The biaxial strain in the (0001) plane at which SnSiO4 (P312) has a mean nearest-neighbour distance of 1.7635 Å (tolerance 0.0005 Å) is determined from a series of r2SCAN calculations with VASP. Calculations are available only at -3, 0, +1.5 and +3 %.

The first run, at -3 %, gives 1.7539 Å. It is known that stretching a crystal usually moves its atoms apart. As the value so far is too low, the search continued with +1.5 %. The result was 1.7596 Å.

A straight line through the last two runs reaches the target at about +4.6 %. The nearest available setting is +3 %, which gives 1.7638 Å. This meets the target within the tolerance. No further runs were made.